Below, 10 films that contain tantalum are examined one at a time until one has a density of states near the Fermi level within 0.020 states/eV per atom of 1.260 states/eV per atom. Each density of states near the Fermi level is calculated with PBEsol in the unnamed code.

The table below lists the mean nearest-neighbour distance of each candidate, taken from earlier calculations.

| candidate | crystal structure | film | mean nearest-neighbour distance (Å) |
|---|---|---|---|
| Ta6Nb(100) | C2/m | 10.3 Å | 2.75 |
| Hf4Ti2Ta9(001) | – | 9 Å, Ti at the surface | 2.70 |
| HfTa5Nb(100) | – | 10 Å, Hf at the surface | 2.78 |
| Sc2Hf4Ta9(001) | – | 9 Å, Sc at the surface | 2.74 |
| TaGe2(11-20) | P6_222 | 6.6 Å | 2.61 |
| ZrTa5Nb(100) | – | 10 Å, Zr at the surface | 2.78 |
| Ta5NbV(100) | – | 10 Å, V at the surface | 2.70 |
| Zr2Hf4Ta9(001) | – | 9 Å, Zr at the surface | 2.74 |
| Hf2Ta3(001) | C2/m | 8.7 Å | 2.74 |
| Ta2CN(110) | Cmc2_1 | 4.1 Å | 2.08 |

We rely on a trend seen in earlier results for films that contain tantalum. Those with a larger mean nearest-neighbour distance mostly have a higher density of states near the Fermi level. First we calculate Hf2Ta3(001), which gives 1.191 states/eV per atom. Too low. Moving to a larger mean nearest-neighbour distance, the search takes HfTa5Nb(100), at 2.78 Å, which returns 1.409 states/eV per atom. The value is too high, which points to a smaller mean nearest-neighbour distance. The next choice, Ta6Nb(100) at 2.75 Å, yields 1.273 states/eV per atom. The search therefore ends with this crystal.